At which biaxial strain in the (001) plane does the in-plane stress of GaSb (zinc blende) reach −2.081 GPa, within 0.200 GPa? We answer this with M06-SX calculations in VASP. We pick the answer from -2, -1, +1 and +2 %, because those are the only settings we can run.

We begin with −1 %, which gives −0.958 GPa.

So far the result is too high. We know that more stretching needs more tensile stress, so the next run uses −2 % and gives −1.988 GPa. That is within the tolerance, so no further runs are needed.